The question was which of 11 crystals of the NiAs type would give a mean nearest-neighbour distance of 2.77 Å, with a tolerance of 0.01 Å. Candidates were calculated one after the other with PBEsol in GPAW 26.7.0.

The known mean atomic mass of each candidate is given below.

\begin{tabular}{lr}
\hline
candidate & mean atomic mass (u) \\
\hline
TiAs & 61.4 \\
TiS & 40.0 \\
HfSe & 128.7 \\
RhBi & 155.9 \\
MnSi & 41.5 \\
NbSi & 60.5 \\
BAs & 42.9 \\
CoCu & 61.2 \\
LuS & 103.5 \\
BeSe & 44.0 \\
ZnAu & 131.2 \\
\hline
\end{tabular}

The choice of the next candidate followed earlier results for crystals of the NiAs type, in which a higher mean atomic mass was mostly accompanied by a larger mean nearest-neighbour distance.

The calculation for the first candidate, ZnAu, gave 2.64 Å. The result was below the target, and we moved to a higher mean atomic mass with RhBi (155.9 u), which gave 2.77 Å. This was the crystal in question, found after two runs.